# Si5GeN8 (R-3m) and the biaxial strain in the (0001) plane needed for a target density

At which biaxial strain in the (0001) plane does the density of Si5GeN8 (R-3m) reach 4.40 g/cm³, within 0.01 g/cm³? Calculations with PBEsol in VASP 6.6.1 answer this. We can compute the crystal only at -1.5, -0.75, 0, +0.75 and +1.5 %.

We start at 0 % and obtain 4.50 g/cm³.

The current value is too high. It is known that stretching a crystal usually lowers its density, so the search shifts to +1.5 % and finds 4.38 g/cm³.

With 0 % and +1.5 % on either side of the target, we choose +0.75 % between them and obtain 4.44 g/cm³.

Between +0.75 % and +1.5 %, which are adjacent settings, the result passes through 4.40 g/cm³ somewhere, but neither setting lands close enough. +1.5 % gets nearest, at 4.38 g/cm³. A straight-line estimate places the crossing at about +1.25 %.